Among 13 crystals of space group Pnma, which one has a band gap of 4.712 eV, within 0.200 eV? I find out with r2SCAN+rVV10 calculations in VASP 6.6.1, one crystal at a time. The following table gives the known mean atomic mass of every candidate.

```
candidate  mean atomic mass (u)
HgSe                      139.8
RhGe                       87.8
MoO3                       36.0
GaInO3                     46.5
YGaO3                      41.3
ZrO2                       41.1
BiIO                      117.3
Sc2Se3                     65.4
Bi2Te3                    160.2
SnBr2                      92.8
Se2C                       56.7
SnCl2                      63.2
Bi2S3                     102.8
```

To pick candidates, I rely on what earlier results show for crystals of space group Pnma: those with a higher mean atomic mass mostly have a smaller band gap.

1. I start with BiIO. The calculation gives 2.329 eV.
2. Since the value is too low, I move to Se2C, whose mean atomic mass is lower at 56.7 u. The result is 2.161 eV.
3. The result for Se2C moved away from the target, against the rule of thumb, so mean atomic mass is not all that counts. I continue the search. I need a higher value, so I go to a crystal with a lower mean atomic mass. For ZrO2, with 41.1 u, I get 4.849 eV.

With this result I have found the crystal I was looking for.